The question here is at which share of Zn replaced by Mg the volume per atom of ZnS (wurtzite) reaches 21.563 Å³, within 0.100 Å³. We answer it with PBE calculations in VASP. The available settings are limited to 0, 12.5, 50, 87.5 and 100 %.

Our first try is at 12.5 %, which gives 20.554 Å³.

That is too low, and a single run doesn't tell us which way to go, so a second run is made at 0 %. It gives 20.202 Å³.

The last two runs, joined by a straight line, put the target at roughly 48 %. At 50 %, the closest setting to that, the result is 21.621 Å³.

The result is close enough to the target, so we are done after three runs.